The aim of this part of the work was to locate the pressure for which the mean nearest-neighbour distance of BiSbO4 (P-4m2) equals 2.1505 Å within a tolerance of 0.0005 Å. The calculations were carried out with r2SCAN in the unnamed code. Since runs are possible only at 0, 5, 10 and 15 GPa, the answer is restricted to these values.

An initial calculation at 0 GPa yields 2.1522 Å. It is known that pressure usually brings the atoms closer together. As the current result was too high, this pointed to 10 GPa as the next setting, and the run there gave 2.1456 Å.

As the target is bracketed by 0 GPa and 10 GPa, we next calculated at 5 GPa, which lies between them, and found 2.1503 Å. This value lies within the tolerance, so the search was complete after three runs.